Determination of the strain along [110] under uniaxial stress that yields a prescribed uniaxial stress in Co2NiSi6 (I4/mmm)

For Co2NiSi6 (I4/mmm), the strain along [110] under uniaxial stress giving a uniaxial stress of -1.2 GPa within 0.2 GPa is searched for, using PBE as implemented in the unnamed plane-wave code. The settings considered here are restricted to -2, -1, +1 and +2 %.

Starting at -2 %, the calculation gives -2.7 GPa.

It is known that more stretching needs more tensile stress. With the current value too low, the calculation was therefore repeated at -1 %, which yielded -1.3 GPa.

The result is therefore sufficiently close to the target of -1.2 GPa, and no further runs were needed.